Which of the crystals that contain tin meets the transverse speed of sound requirement

This memo describes a search among 13 crystals that contain tin for a crystal whose transverse speed of sound is 3.044 km/s, within 0.100 km/s. Each candidate is calculated in turn with GFN1-xTB in tblite 0.8.0. Each candidate's mean atomic mass is already available and is shown in the table below.

```
candidate,structure,mean atomic mass (u)
SiGe4Sn5,Cm,91
Si6SnC,R3m,37
GeSn,Pmma,96
Si2Ge2Sn,Cm,64
Si4SnC5,I-4,29
Si4Ge5Sn2C,Cm,60
Si2GeSn,Fmm2,62
Si9Sn2C,P3,42
Pt7Sn,Fm-3m,186
SiSn2,P3m1,89
Si4Ge3Sn,Pm-3m,56
Si3Ge4Sn3,Cm,73
Si3SnC4,Pmm2,31
```

For crystals that contain tin, earlier results indicate that the transverse speed of sound is mostly lower where the mean atomic mass is higher. The choice of candidates follows this trend.

1. Starting with Si4SnC5, the calculated transverse speed of sound is 5.370 km/s.
2. The result is above the target. We therefore move to a crystal with a higher mean atomic mass, namely GeSn (96 u), which gives 1.931 km/s.
3. From the last two results, a straight line reaches the target at a mean atomic mass of roughly 74 u. The remaining candidate closest to this is Si3Ge4Sn3, at 73 u, and it gives 2.440 km/s.
4. A linear estimate from the last two results places the target near a mean atomic mass of 46 u. The closest remaining candidate is Si9Sn2C (42 u), which gives 3.605 km/s.
5. A linear estimate puts the target at a mean atomic mass of about 57 u. Of the remaining crystals, Si4Ge3Sn comes closest with 56 u, and its calculation gives 2.909 km/s.

The search stops here. Based on the results collected and the rule used for the search, the crystal we are looking for should have a mean atomic mass between 42 u and 56 u, but no candidate that has not yet been tried lies in that interval. The nearest value found was 2.909 km/s, for Si4Ge3Sn.